Which of 14 crystals that contain hafnium reaches an effective electron mass of 0.83 mₑ, to within 0.04 mₑ? Candidates are calculated in turn with SCAN in VASP 6.6.1. Before these calculations, the geometries were relaxed with PBEsol. For each candidate, the minimum direct gap is known from earlier calculations and appears in the following table.

| candidate | minimum direct gap (eV) |
|---|---|
| Ba3HfTi2O9 (P4/mmm) | 2.295 |
| HfTiPb2O6 (R3m) | 3.131 |
| SrHfCO (P3m1) | 1.978 |
| Sr2HfSnO6 (I4/m) | 4.909 |
| Hf5SiN8 (F-43m) | 1.520 |
| ZrHf2Pb3O9 (Amm2) | 3.197 |
| HfTi3O8 (Pm) | 3.651 |
| Hf2SiGeO8 (Pm) | 3.135 |
| Sr2HfPbO6 (Pmm2) | 1.687 |
| HfTi3O8 (C222) | 2.667 |
| ZrHf3O8 (Amm2) | 5.019 |
| ZrHfO4 (I4_1/a) | 4.829 |
| ZrHf3S8 (Amm2) | 1.061 |
| HfO2 (fluorite) | 4.264 |

Earlier results for crystals that contain hafnium show that those with a larger minimum direct gap mostly have a larger effective electron mass, and this guides the choice of candidates.

Ba3HfTi2O9 comes first and gives 0.69 mₑ. The value is too low, which points to a larger minimum direct gap. The next candidate, HfTi3O8 (C222) at 2.667 eV, gives 0.72 mₑ. Following a straight line through the two latest results, the target lies at a minimum direct gap near 4.031 eV, so HfO2 (4.264 eV), the nearest remaining candidate, is tried and gives 0.81 mₑ. This crystal meets the target of 0.83 mₑ, so the search ends after three runs.